Finding the biaxial strain in the (001) plane that gives Fe2Ni3Pt3 (P4mm) a target in-plane stress

For Fe2Ni3Pt3 (P4mm), the in-plane stress should come to -6.58 GPa, within 0.60 GPa. Calculations with PBEsol in VASP 6.6.1 determine the biaxial strain in the (001) plane needed. Calculations are available only at the following settings: -2, -1, +1 and +2 %.

A first calculation at +2 % yields 4.93 GPa. So far the result is too high. It is known that more stretching needs more tensile stress. The search therefore continues with -1 % and obtains -2.99 GPa. Drawing a straight line through the last two results puts the target near -2.4 %. At the nearest setting, -2 %, the result is -6.43 GPa. The search is complete, since the result now meets the target of -6.58 GPa within the tolerance. It used three runs.